This memo reports a search for the biaxial strain in the (001) plane at which CuAu3 (Cu3Au type) has a Fermi velocity of 9.12 ×10⁵ m/s, to within 0.02 ×10⁵ m/s. All runs use PBE in GPAW. Only the following settings can be checked: 0, +0.5, +1 and +1.5 %.

First, at +1.5 %: 9.18 ×10⁵ m/s.
Run one was made at the end of the range and returned too high a value. That leaves settings on one side only. +1 % comes next and gives 9.08 ×10⁵ m/s.
The search ends without a match. The target of 9.12 ×10⁵ m/s lies between the results for +1 % and +1.5 %, two neighbouring settings, but neither is within tolerance. The closest is +1 %, with 9.08 ×10⁵ m/s. A straight line between the two results reaches the target at about +1.20 %.